Which of these 15 crystals of two elements has a shear modulus of 88.9 GPa, within 3.0 GPa? To find out, we calculate the shear modulus candidate by candidate, with MACE-MPA-0 in MACE. Earlier calculations provide the mean nearest-neighbour distance of every candidate, which we collect here.

| candidate | mean nearest-neighbour distance (Å) |
|---|---|
| MgIn3 (Cu3Au type) | 3.29 |
| ThBi (Imma) | 3.34 |
| Ge3N4 (I-43d) | 1.87 |
| NiRu2 (P4/nmm) | 2.59 |
| GeAs (P4/mmm) | 2.71 |
| NaLi3 (Fm-3m) | 3.15 |
| AlSb (zinc blende) | 2.69 |
| LuAl5 (P6/mmm) | 2.78 |
| Fe4P (Pm-3m) | 2.21 |
| PtMo2 (R32) | 2.76 |
| TaNb3 (Pm-3n) | 2.73 |
| Fe4Ni (I4/m) | 2.47 |
| Nb3Al (R-3m) | 2.81 |
| V8Au (I4/mmm) | 2.54 |
| Fe2Au3 (I4/mmm) | 2.74 |

To choose among the candidates, we use a trend seen in earlier results for crystals of two elements: those with a larger mean nearest-neighbour distance mostly show a lower shear modulus.

1. We start the search with TaNb3 and obtain 46.8 GPa.
2. That lies below the target, so we look for a smaller mean nearest-neighbour distance. The choice is Fe4P, whose mean nearest-neighbour distance is 2.21 Å, and the result is 59.4 GPa.
3. This is too low, so we turn to a crystal with a smaller mean nearest-neighbour distance: Ge3N4, whose mean nearest-neighbour distance is 1.87 Å. It gives 90.1 GPa.

This crystal is the one we were looking for, so the search ends here.